The aim is to find the pressure at which the density of ReMoS4 (P-3m1) reaches 7.09 g/cm³, within 0.03 g/cm³. Calculations with PBE+D3(BJ) in GPAW 26.7.0 are used. The available settings are limited to 0, 2, 4 and 6 GPa.

The run at 0 GPa comes first and gives 6.67 g/cm³. As the value is too low and pressure raises the density, the next run uses 2 GPa. The result is 6.90 g/cm³. The last two runs, joined by a straight line, point to about 3.7 GPa. The nearest setting, 4 GPa, gives 7.09 g/cm³. With the target of 7.09 g/cm³ met within tolerance, no further run is needed. The search took three runs.